Screening substitution energies of point defects in crystals that contain carbon

Goal: find, among 15 point defects in crystals that contain carbon, a crystal whose substitution energy is -1.98 eV within 0.20 eV. Calculations use PBEsol in Quantum ESPRESSO, one candidate at a time.

Earlier calculations already give the change in volume per atom of every candidate, listed below.

```
candidate  crystal structure                      defect  change in volume (%)
GeC              zinc blende  Ga-doped, cell of 32 atoms                   0.3
Si3GeC2               C222_1   N-doped, cell of 24 atoms                  -0.7
Ti2Si3C5                  Cm   N-doped, cell of 30 atoms                  -0.8
TiVCN                    R3m  Nb-doped, cell of 28 atoms                   1.2
Re2C                P6_3/mmc   S-doped, cell of 24 atoms                   2.7
Hf3TiC4                 Cmmm  Zr-doped, cell of 32 atoms                   1.5
Zr3TiC4                Pm-3m  Cl-doped, cell of 32 atoms                   2.4
Ti3GeC2             P6_3/mmc  Nb-doped, cell of 48 atoms                   0.4
Hf4CN2                 I-4m2   O-doped, cell of 35 atoms                   0.0
HfNb2CN2               P-3m1  Na-doped, cell of 24 atoms                  -0.2
Hf2CN                   P2/m   S-doped, cell of 24 atoms                   3.7
Ti4Al2BC               P-3m1   N-doped, cell of 32 atoms                  -0.7
Nb4CN2                 I-4m2   P-doped, cell of 35 atoms                   2.6
HfTiSi2C4               P3m1  In-doped, cell of 32 atoms                   2.8
TiC                rock salt  Sc-doped, cell of 32 atoms                   1.3
```

Among point defects in crystals that contain carbon, a larger change in volume per atom has mostly gone with a higher substitution energy in earlier results, so the choice is made with that in mind.

1. P-doped Nb4CN2 is calculated first and gives 3.09 eV.
2. Too high. Next is N-doped Ti2Si3C5, which has a smaller change in volume per atom (-0.8 %), giving -2.08 eV.

Found it. This crystal meets the tolerance after two runs.